For ZrCu (Cm), we look for the biaxial strain in the (100) plane that gives an in-plane stress of 1.66 GPa within 0.20 GPa, using PBE calculations in VASP. The setup permits runs at -2, -1, +1 and +2 %. No intermediate or further settings enter the calculation.

Starting at -2 %, we find -2.02 GPa. So far the value is too low. We know that more stretching needs more tensile stress. The next run therefore uses -1 % and returns -0.91 GPa. Drawing a straight line through the last two results, we expect the target at about +1.3 %. The run at +1 %, the nearest setting, yields 0.83 GPa. A straight line through the two latest runs points to about +2.0 %. The closest available setting, +2 %, returns 1.75 GPa. This is close enough to the target of 1.66 GPa, and the protocol ends after four runs.